# Matching a set volume per atom within crystals that contain strontium

Question: which of 10 crystals that contain strontium has a volume per atom of 16.05 Å³, within 0.30 Å³? We calculate the volume per atom with SCAN+rVV10 in VASP 6.6.1, one candidate at a time. The mean atomic mass is known for all candidates. Here it is:

| candidate | mean atomic mass (u) |
|---|---|
| SrTaNiAs2 (I-4m2) | 95.42 |
| SrTiO3 (cubic perovskite) | 36.70 |
| SrTiNiAs2 (I-4m2) | 68.80 |
| SrMnSO6 (P312) | 30.07 |
| Sr2TiTaNi2As4 (C222) | 82.11 |
| SrO (rock salt) | 51.81 |
| SrCaTiPtO6 (I-4) | 46.66 |
| SrMnWO6 (P312) | 46.93 |
| Sr2TiPtO6 (I4/m) | 51.42 |
| SrBi2O6 (P-31m) | 66.84 |

Earlier results for crystals that contain strontium show that those with a higher mean atomic mass mostly have a larger volume per atom. That guides the choice here.

The first run, for Sr2TiTaNi2As4, gives 20.06 Å³. Above target. Next is SrBi2O6, with a lower mean atomic mass of 66.84 u. Result: 15.89 Å³. So this is the crystal we were looking for.